Which of these 9 sheets that contain chromium reaches an energy above the bulk of 0.39 J/m², within 0.01 J/m²? Candidates are calculated singly with rev-vdW-DF2 in VASP. Start from mean nearest-neighbour distance, known for each candidate from earlier calculations.

```
candidate          form  mean nearest-neighbour distance (Å)
NbCrSe4        2 layers                                 2.51
CrClO          2 layers                                 2.09
TiCrS4         2 layers                                 2.35
CrAgP2Se6  single layer                                 2.33
TiCrCl6        2 layers                                 2.37
CrPSe4     single layer                                 2.29
CrPS4          2 layers                                 2.11
HfCrTe2S2  single layer                                 2.53
TaCrTe4    single layer                                 2.71
```

Earlier results for sheets that contain chromium show that a larger mean nearest-neighbour distance mostly goes with a higher energy above the bulk. This guides the choice.

1. Candidate 1 is CrPSe4, which gives 0.31 J/m².
2. This is too low, so a crystal with a larger mean nearest-neighbour distance comes next: NbCrSe4, with a mean nearest-neighbour distance of 2.51 Å. It gives 0.38 J/m².

This crystal meets the tolerance and ends the search.